There are 9 crystals of two elements to choose from, and the one wanted has a density of 12.5 g/cm³, to within 0.3 g/cm³. Its density is found by calculations with PBE in VASP, done for one candidate after another.

Each candidate's mean atomic mass is known in advance and appears in the table below.

| candidate | mean atomic mass (u) |
|---|---|
| OsB2 (Pmmn) | 70.62 |
| AsF3 (Fm-3m) | 32.98 |
| CdAg (CsCl type) | 110.14 |
| NbMo3 (Cu3Au type) | 95.19 |
| Ni3Pt (P-6m2) | 92.79 |
| SiC (Pmma) | 20.05 |
| ScF3 (Pnma) | 25.49 |
| ZnAl (R-3m) | 46.18 |
| Ni4N (R-3m) | 49.76 |

Previous results for crystals of two elements indicate that the density is mostly higher where the mean atomic mass is higher. This relation guided the search. AsF3 is calculated first, with a result of 5.4 g/cm³. The result lies below the target, so Ni3Pt is tried next, as its mean atomic mass is higher (92.79 u). It gives 12.4 g/cm³. This is within the tolerance of the target, so this crystal is the one that was looked for.